This search looks for the thickness of a film with (010) faces that brings the ionisation energy of PbO2 (Pbcn) to 7.674 eV, with a tolerance of 0.004 eV, using r2SCAN calculations run in the unnamed code. We were able to run the calculations at 5.9, 8.9, 11.9 and 14.8 Å, and at no other settings.

We begin at 11.9 Å, which yields 7.595 eV. That result is too low. To see which direction raises it, a second run is made at 5.9 Å, giving 7.676 eV. This lies within the tolerance, which completes the search.